# Searching silicon interstitials for a target defect formation energy

Goal: a defect formation energy of 3.356 eV, within 0.090 eV, among 9 silicon interstitials. Candidates are calculated singly with PBEsol in GPAW 26.7.0. From earlier calculations, the candidates have the following maximum shifts of a host atom:

```
candidate  crystal structure                                                                    defect  max. shift of a host atom (Å)
HfSiS                 P4/nmm  Si interstitial, −1% biaxial strain in the (001) plane, cell of 25 atoms                            0.3
Si3Ge5                  Pmm2                                         Si interstitial, cell of 33 atoms                            0.1
Si2Ge3                  R-3m                                         Si interstitial, cell of 31 atoms                            1.6
SiGe4                   Imma                                         Si interstitial, cell of 31 atoms                            1.5
Li15Si4                I-43d                                         Si interstitial, cell of 39 atoms                            2.5
Al8Si3C3                  Cm                                         Si interstitial, cell of 29 atoms                            2.1
Si15Ge                  Amm2                                         Si interstitial, cell of 33 atoms                            0.2
Si5Ge3                    Pm                                         Si interstitial, cell of 33 atoms                            0.2
MoSi4C5                 P3m1                                         Si interstitial, cell of 41 atoms                            0.4
```

For silicon interstitials, earlier results link maximum shift of a host atom and defect formation energy: where the maximum shift of a host atom is larger, the defect formation energy is mostly lower. This trend guides the choice. We start with the Si interstitial in Si5Ge3 and obtain 3.188 eV. Too low, so we move to a smaller maximum shift of a host atom. For the Si interstitial in Si3Ge5, with 0.1 Å, the result is 3.409 eV. This crystal is the one sought, and the search ends.